### Which biaxial strain in the (0001) plane gives the wanted mean nearest-neighbour distance for Ti8C5 (R-3m)

Question: at which biaxial strain in the (0001) plane does the mean nearest-neighbour distance of Ti8C5 (R-3m) come to 2.095 Å, within 0.002 Å? I answer it with PET-OMat-S calculations in UPET. Only -3.6, -2.4, -1.2 and 0 % can be computed, so I stay with those.

I start at 0 %. It gives 2.116 Å. The value so far is too high. Since stretching a crystal usually moves its atoms apart, I moved to -2.4 %, which gave 2.095 Å. This is close enough to 2.095 Å. The search ends after two runs.